## Matching a target mean nearest-neighbour distance within crystals of space group Pm

Using PBEsol in VASP 6.6.1, we calculate the mean nearest-neighbour distance of 13 crystals of space group Pm one by one until one reaches 1.90 Å within 0.02 Å. We start from the mean atomic mass, which the table gives for each candidate.

| candidate | mean atomic mass (u) |
|---|---|
| Zr3NiSi4 | 55.59 |
| NiPtIr2Ge4 | 116.09 |
| Zn3CdO4 | 46.57 |
| Ru2W2Si7Ge | 69.92 |
| Si7PbC8 | 31.24 |
| ScZn2GaIn2O8 | 43.08 |
| In6As4PN | 86.13 |
| NbPt4MoSi6 | 94.81 |
| Al4In2As5P | 61.93 |
| Ge2SiN4 | 32.77 |
| TaNb2VO8 | 45.47 |
| SiGe2Sn4Pb | 106.92 |
| ZrTi6PtSi8 | 49.89 |

Among crystals of space group Pm, a higher mean atomic mass mostly goes with a larger mean nearest-neighbour distance, according to earlier results. The search uses this to pick the next candidate.

Our first calculation, on ZrTi6PtSi8, returns 2.48 Å. The result exceeds the target. We therefore pick Si7PbC8, whose mean atomic mass is lower at 31.24 u, and obtain 1.90 Å. This crystal is the one the search looks for, so it ends here.